### Looking through crystals that contain indium for a set formation energy

Which of 9 crystals that contain indium has a formation energy of −0.4954 eV/atom, within 0.0300 eV/atom? The formation energy is calculated with r2SCAN in VASP, one candidate at a time. We already know the mean atomic mass of all candidates. Here it is:

| candidate | mean atomic mass (u) |
|---|---|
| Al5In3As8 (P3m1) | 67 |
| La2Sc2Ga2InN7 (Imm2) | 51 |
| In2BiP (P-4m2) | 117 |
| In2TeS (R-3m) | 97 |
| SrAl2InAs (P3m1) | 66 |
| GaIn6SbAs6 (R3m) | 95 |
| CsRb3Li2In2Cl12 (R3m) | 53 |
| In3Cu (P3m1) | 102 |
| In4AsP3 (I-42m) | 78 |

Among crystals that contain indium, a higher mean atomic mass usually goes with a higher formation energy. The search uses this as a guide.

1. The first calculation is for GaIn6SbAs6. It yields −0.3728 eV/atom.
2. This is above the target. A candidate with a lower mean atomic mass should help, and In4AsP3 has one, at 78 u. Its result is −0.3743 eV/atom.
3. That is too high, so the next candidate should have a lower mean atomic mass. The choice is Al5In3As8, whose mean atomic mass is 67 u. It gives −0.5081 eV/atom.

That makes this crystal the answer. It took three runs to find it.